## Searching among crystals that contain molybdenum for a target volume per atom

Among 14 crystals that contain molybdenum, a crystal is sought with a volume per atom of 16.000 Å³, within a tolerance of 0.400 Å³. The volume per atom of each candidate is calculated in turn with PBE, using the unnamed code.

The following table lists the candidates together with their known mean atomic mass.

| candidate | structure | mean atomic mass (u) |
|---|---|---|
| TiCrMo2B4 | Amm2 | 41.88 |
| NbAlMo2 | Heusler | 77.95 |
| NbMoN2 | P3m1 | 54.22 |
| WMo3N4 | Fdd2 | 65.96 |
| Al2CuMo2 | I4mm | 61.88 |
| Ba2CaMoO6 | I4/m | 50.67 |
| TiCo3Ir3Mo | Pm | 112.16 |
| WMo2Sn6 | C222 | 120.89 |
| VMoN2 | P6_3/mmc | 43.73 |
| MoSn2 | P6_222 | 111.12 |
| TiIn2MoO6 | P4/mmm | 46.95 |
| Ti2V2WMo | C2/m | 79.57 |
| TaWMo2As4 | Pmm2 | 107.05 |
| Co2Mo3Si3 | Cmcm | 61.25 |

Previous results for crystals that contain molybdenum indicate that the volume per atom is mostly larger where the mean atomic mass is higher. This relation informs the selection. The first calculation, for Co2Mo3Si3, gives a volume per atom of 13.126 Å³. Being too low, this value points to a crystal with a higher mean atomic mass. Ti2V2WMo, with 79.57 u, is calculated next and gives 15.995 Å³. The result matches the target of 16.000 Å³, so this crystal is the one sought.